## Strain along [1-100] under uniaxial stress needed for a chosen uniaxial stress in ScAl2BiO6 (R3)

The aim here is to find the strain along [1-100] under uniaxial stress at which ScAl2BiO6 (R3) has a uniaxial stress of 3.651 GPa, to within 0.400 GPa. The runs were done with PBE in VASP 6.6.1. Calculations are available only at the following settings: -1.6, -0.8, +0.8 and +1.6 %.

A first calculation at +0.8 % yields 1.988 GPa.

The value so far is too low. Since more stretching needs more tensile stress, the next setting to try is +1.6 %, which gives 3.894 GPa. This is within the tolerance of the target, so the search stops here after two runs.